The question addressed here is at which pressure the volume per atom of CdPbS2 (P3m1) reaches 28.2 Å³, within 0.2 Å³, and calculations with ABINIT at the PBE level are used to answer it. Because runs can be performed only at 0, 1.5, 3 and 4.5 GPa, the discussion that follows is confined to these settings.

The opening run is made at 0 GPa and returns 30.7 Å³. The result so far was too high, and since pressure lowers the volume per atom, the next run used 3 GPa, which gave 28.7 Å³. Since the change so far is in the right sense but too small, the calculation is repeated further along at 4.5 GPa and yields 27.9 Å³. The search ended without a suitable setting. The target of 28.2 Å³ lies between the results for 3 GPa and 4.5 GPa, which are neighbours among the available settings, but neither falls within the tolerance. The closer of the two is 4.5 GPa, with 27.9 Å³, and a straight line between the two results reaches the target at about 3.9 GPa.

Each of the calculations discussed above is listed in the table that follows, in the order in which it was run.

| pressure (GPa) | volume per atom (Å³) |
|---|---|
| 0 | 30.7 |
| 3 | 28.7 |
| 4.5 | 27.9 |